Which of 11 crystals that contain selenium has a minimum direct gap of 1.50 eV, within 0.08 eV? We calculate the minimum direct gap for one candidate at a time with PBE+D3(BJ) in GPAW. All structures had been relaxed beforehand with r2SCAN. The mean atomic mass needs no new calculation. Its values for all candidates are:

\begin{tabular}{lr}
\hline
candidate & mean atomic mass (u) \\
\hline
ZnSe (wurtzite) & 72.18 \\
BeSe (zinc blende) & 43.99 \\
ZnSe (zinc blende) & 72.18 \\
Mg3Zn3Cd2Se8 (Cmm2) & 70.35 \\
MgCdSe2 (R3m) & 73.66 \\
MgHgSe2 (R3m) & 95.71 \\
MgSe (zinc blende) & 51.64 \\
Na4SeS (P4/mmm) & 33.83 \\
Cd2TeSe (P-4m2) & 107.85 \\
Zn2CdSeS2 (P3m1) & 64.38 \\
K6ZnSe4 (P6\_3mc) & 55.99 \\
\hline
\end{tabular}

Earlier results for crystals that contain selenium suggest a rule. Those with a higher mean atomic mass mostly show a smaller minimum direct gap, and this steers the choice.

We start with Na4SeS and obtain a minimum direct gap of 2.29 eV. Since the value is above the target, the next choice is MgSe, whose mean atomic mass is higher at 51.64 u. The result is 2.55 eV. The rule of thumb fails for MgSe, whose result moved away from the target. Since the mean atomic mass is not the only factor, we keep searching. We need a lower value and therefore a higher mean atomic mass. The next candidate, ZnSe (wurtzite) (72.18 u), yields 1.36 eV. The last two results, joined by a straight line, point to a mean atomic mass near 69.76 u. Running Mg3Zn3Cd2Se8, whose mean atomic mass of 70.35 u is the nearest among those left, gives 1.48 eV. This crystal is the one that was looked for, and the search ends.